Which of 9 crystals that contain zirconium has a mean nearest-neighbour distance of 2.589 Å, within 0.030 Å? I calculated the mean nearest-neighbour distance for one candidate at a time, using MACE-MPA-0+D3(BJ) in MACE. The table gives the known mean atomic mass of each candidate.

```
candidate	mean atomic mass (u)
Zr3HfS8 (Amm2)	59.1
ZrSnSe2S2 (Pm)	72.0
Zr2SiPbO8 (I-4)	45.5
KLaZr2O6 (Pmm2)	45.6
ZrTiP2Cl2 (Pm)	45.3
Sr2ZrHfO6 (P4/mmm)	54.1
ZrNCl (Pmmn)	46.9
Mg2ZrGeO6 (Pmm2)	30.8
ZrSn3S8 (C2/m)	58.7
```

For crystals that contain zirconium, earlier results show a larger mean nearest-neighbour distance mostly in those with a higher mean atomic mass. The search follows this.

The first candidate is ZrTiP2Cl2, with a mean nearest-neighbour distance of 2.500 Å.

Too low. I moved to a higher mean atomic mass with ZrNCl (46.9 u), which gives 2.304 Å.

Against the rule of thumb, ZrNCl moved the value away from the target. The mean atomic mass evidently does not decide alone. I continued from there. Since the value is too low, the next choice is Zr3HfS8, whose mean atomic mass is higher at 59.1 u. The result is 2.532 Å.

That is too low, so the next candidate has a higher mean atomic mass: ZrSnSe2S2, at 72.0 u. It gives 2.592 Å.

This is the crystal in question. The search is finished after four runs.